We want the biaxial strain in the (100) plane at which Mn4Al11 (P-1) has a mean nearest-neighbour distance of 2.4961 Å, to within 0.0020 Å. To find it we run PBE in VASP at several settings. Runs are possible only at 0, +1.2, +2.4 and +3.6 %.

The first run, at 0 %, gives 2.4542 Å. Our last value was too low, and since stretching a crystal usually moves its atoms apart, we know where to look next. The run at +1.2 % gives 2.4635 Å. Since the last step fell short, the next setting is +2.4 %, beyond it. It yields 2.4731 Å. The value moved toward the target but did not reach it, so we push on to +3.6 %. The result is 2.4973 Å. That meets the target of 2.4961 Å within the tolerance, so no further runs are needed. For exactly 2.4961 Å, interpolation between the runs gives about +3.54 %.